We look for the biaxial strain in the (001) plane at which Cs2BrCl (P4/mmm) has a mean nearest-neighbour distance of 3.595 Å, within 0.005 Å, using PBEsol in VASP 6.6.1. Runs are possible only at the following settings: 0, +1.2, +2.4 and +3.6 %.

We start at +2.4 % and obtain 3.629 Å. Because stretching a crystal usually moves its atoms apart, a value that is too high calls for +1.2 % next. This run gives 3.604 Å. The step helped but did not go far enough. At 0 %, further along, the result is 3.581 Å. Neither 0 % nor +1.2 % gives a result within the tolerance, although the target of 3.595 Å lies between them and no setting lies between the two. Of these, +1.2 % is closest, with 3.604 Å. Drawing a straight line between the two results, the target would be reached at about +0.7 %.